The question here is at which biaxial strain in the (100) plane the density of CdSnO3 (Cm) reaches 6.89 g/cm³, within 0.01 g/cm³. We answer it with PBE calculations in VASP 6.6.1. Keep in mind that runs are possible only at -1, 0, +1 and +2 %, and at no other setting.

A first run at 0 % gives 6.98 g/cm³. The result is too high. It helps to recall that stretching a crystal usually lowers its density. Following that, we try +1 %, which gives 6.89 g/cm³. That is within the tolerance of the target, so the search ends here.